# Progress report: strain along [1-100] under uniaxial stress and the uniaxial stress of LaCu3Pt2 (P6/mmm)

The question for LaCu3Pt2 (P6/mmm) is at which strain along [1-100] under uniaxial stress its uniaxial stress reaches 2.0 GPa, within 0.2 GPa. I am answering it with r2SCAN calculations in VASP. Runs are possible only at -1.6, -0.8, +0.8 and +1.6 %, so the answer has to come from these settings.

My first calculation was at -0.8 %. The result is -1.1 GPa. The value so far was too low. Since more stretching needs more tensile stress, I moved to +0.8 %, on the side this points to, and obtained 1.1 GPa.

On a linear estimate through the last two runs, the target lies at about +1.45 %. I used +1.6 %, the nearest available, and obtained 2.0 GPa. This result lies within the tolerance, and I ended the search at this point.

I have collected every run mentioned above in the following table, in the order in which I made them.

```
strain (%)  uniaxial stress (GPa)
-0.8                         -1.1
0.8                           1.1
1.6                           2.0
```